We want the biaxial strain in the (0001) plane at which the density of GaInP2 (P3m1) reaches 4.79 g/cm³, within 0.02 g/cm³. r2SCAN calculations in VASP 6.6.1 answer this. Our data set gives results at -4.5, -3, -1.5 and 0 % only.

The search starts at 0 %, with a result of 4.46 g/cm³. Here stretching a crystal usually lowers its density. Our result is too low, so -3 % is the sensible next step. It yields 4.68 g/cm³. The linear estimate from the last two runs is about -4.5 %. The nearest setting we can use is -4.5 %. The result is 4.79 g/cm³. The result is within the tolerance, so no further run is needed.

For reference, the table collects all runs in order.

| strain (%) | density (g/cm³) |
|---|---|
| 0 | 4.46 |
| -3 | 4.68 |
| -4.5 | 4.79 |